Search among films that contain selenium by ionisation energy

Which of 13 films that contain selenium has an ionisation energy of 6.16 eV, within 0.07 eV, is determined by calculating the ionisation energy for one candidate at a time with HSE06@PBE in GPAW. Before these calculations, the structures were relaxed with LDA.

The table below lists the band gap of each candidate, taken from earlier calculations.

| candidate | crystal structure | film | band gap (eV) |
|---|---|---|---|
| MgSnSeS(11-20) | R3m | 7.8 Å | 1.917 |
| LiSbSe2(010) | Cm | 11.2 Å | 0.448 |
| PdPtSe2S2(010) | P2_1/c | 5.6 Å | 0.597 |
| Ag6SeO2(111) | – | 8 Å, Se at the surface | 1.952 |
| ZnCd2SeS2(010) | Cm | 8.0 Å | 2.788 |
| Si5Se2O8(001) | – | 9 Å, Se at the surface | 3.469 |
| PbSe(110) | rock salt | 13.1 Å | 1.146 |
| Zn2TeSe(11-20) | P3m1 | 8.2 Å | 2.891 |
| Pb2SeS(11-20) | R3m | 8.4 Å | 1.664 |
| Zn2SeS(11-20) | P3m1 | 7.7 Å | 3.566 |
| ZnCdSe2(11-20) | R3m | 6.1 Å | 2.612 |
| MgHgSe2(11-20) | P3m1 | 6.4 Å | 2.557 |
| ZnHg2Te2Se(010) | – | 13 Å, Se at the surface | 1.129 |

Earlier results for films that contain selenium show that those with a larger band gap mostly have a higher ionisation energy. For films that contain selenium, this is used to guide the choice. The search starts with MgHgSe2(11-20), which gives 6.27 eV. As the last value lies above the target, Ag6SeO2(111), with a smaller band gap of 1.952 eV, follows. It yields 6.09 eV. This result is close enough to 6.16 eV, and the crystal is taken as the one sought. In total, two runs were made.